**The strain along [0001] under uniaxial stress at which B2SbP (R3m) reaches a target uniaxial stress**

We searched for the strain along [0001] under uniaxial stress at which the uniaxial stress of B2SbP (R3m) equals 8.25 GPa to within 0.90 GPa. All runs used PBE+D3 as implemented in VASP. Only the settings -3, -1.5, +1.5 and +3 % can be computed.

The starting point was -1.5 %, which gave -4.73 GPa. So far the result is too low. It is known that more stretching needs more tensile stress. The search therefore moves to +1.5 %. There the value is 4.42 GPa. A straight line through the last two runs reaches the target at about +2.8 %. The nearest available setting is +3 %, which gave 8.49 GPa. This lies within the tolerance of the target value. No further runs are needed.